Which strain along [1-100] under uniaxial stress gives GaInSb2 (P3m1) a density of 5.470 g/cm³? We accept results within 0.008 g/cm³. The calculations use GPAW 26.7.0 with PBE. We can only run the calculation at -3, -1.5, 0, +1.5 and +3 %. No other settings are available.

We start at 0 %. The result is 5.387 g/cm³. So far the result is too low. Because stretching a crystal usually lowers its density, the next setting is -1.5 %. It gives 5.427 g/cm³. By a straight line through the last two runs, the target lies near -3.1 %. The nearest setting is -3 %. It yields 5.469 g/cm³. The result lies within the tolerance of the target value. We stop.

The runs are summed up in the table that follows. They appear in the order in which they were made.

| strain (%) | density (g/cm³) |
|---|---|
| 0 | 5.387 |
| -1.5 | 5.427 |
| -3 | 5.469 |